Worked exercise: using PBE+D4 in CP2K 2026.2, determine the strain along [001] under uniaxial stress for which the minimum direct gap of RbNaLi2O2 (Pmn2_1) equals 1.72 eV to within 0.01 eV. The crystal structures had been relaxed beforehand with PBEsol. We are restricted to the settings -1.2, 0, +1.2 and +2.4 %, since runs are possible at these and at no others.

The opening run is made at 0 %, and it returns 1.70 eV. The result falls short of the target, and one run gives no sense of direction, so the next trial is at +1.2 %. It returns 1.67 eV.

Drawing a straight line through the two most recent results, we expect the target near -0.8 %. We therefore run at -1.2 %, the closest setting to hand, and obtain 1.72 eV. This meets the target of 1.72 eV within the tolerance, and the search ends after three runs.